**Selecting a crystal from crystals that contain lanthanum by its effective electron mass**

I search 12 crystals that contain lanthanum for an effective electron mass of 2.1 mₑ, within 0.1 mₑ, calculating each candidate in turn with LDA in VASP. I list below the known minimum direct gap of the candidates, as obtained in earlier calculations.

\begin{tabular}{lr}
\hline
candidate & minimum direct gap (eV) \\
\hline
La2Hf3Ag2O10 (I4/mmm) & 1.79 \\
KLaHf2O6 (Pmm2) & 3.61 \\
LiLaSn2O6 (Pmm2) & 2.27 \\
LaLuSc2O6 (P-3m1) & 2.98 \\
LaYO3 (P3m1) & 4.28 \\
LaLuAl2O6 (P-3m1) & 3.90 \\
La2YScO6 (P4/mmm) & 1.74 \\
La2ScGaO6 (R-3) & 4.38 \\
LaScO3 (R-3c) & 3.98 \\
LaYO3 (R-3c) & 4.29 \\
La2Ag2Ge3O10 (I4/mmm) & 0.96 \\
KLaO2 (R-3m) & 3.58 \\
\hline
\end{tabular}

Earlier results for crystals that contain lanthanum show that those with a larger minimum direct gap mostly have a larger effective electron mass. I use this to choose the next candidate.

I start with La2Ag2Ge3O10, which gives 0.2 mₑ.

That is too low, so I take a crystal with a larger minimum direct gap next: La2ScGaO6, whose minimum direct gap is 4.38 eV. It gives 2.1 mₑ.

This meets the target: La2ScGaO6 has 2.1 mₑ, found in two runs.